The task is to find the biaxial strain in the (0001) plane giving FeRuBi2O6 (R3) a strain normal to the plane of 1.0 %, to within 0.2 %. Runs are done with PBEsol in VASP. The available settings are limited to -1, -0.5, +0.5 and +1 %.

The first run, at +1 %, gives −1.7 %.

It is known that a crystal that is stretched in a plane usually gets thinner across it. With the value too low, the next setting is −0.5 %, and it gives 0.9 %.

This is within tolerance of the target, so the search ends.